Problem: find the pressure for which the mean nearest-neighbour distance of Lu (hcp) equals 3.340 Å within a tolerance of 0.005 Å. Calculations use PBEsol in VASP. Consider only 0, 2, 4 and 6 GPa, since runs at any other setting are not possible here.

Start with 4 GPa. The result is 3.263 Å. The value so far is too low. Since pressure usually brings the atoms closer together, the next setting is 2 GPa. It gives 3.298 Å. From the last two runs, a linear estimate gives -0.4 GPa. The run at the nearest setting, 0 GPa, yields 3.338 Å. This lies within the tolerance, and the search ends.